Calculations with PBEsol in VASP determine the strain along [110] under uniaxial stress at which the volume per atom of Nb4N3 (I4/mmm) comes to 11.582 Å³, within 0.007 Å³. Calculations are available only at -1.5, -0.75, 0, +0.75 and +1.5 %.

First run: 0 %, with 11.645 Å³. Because stretching a crystal usually gives it more volume, a value that is too high calls for a move to -1.5 %. That setting gives 11.578 Å³.

The result is within the tolerance, so the search stops here, after two runs. Between the runs, interpolation gives 11.582 Å³ at about -1.410 %.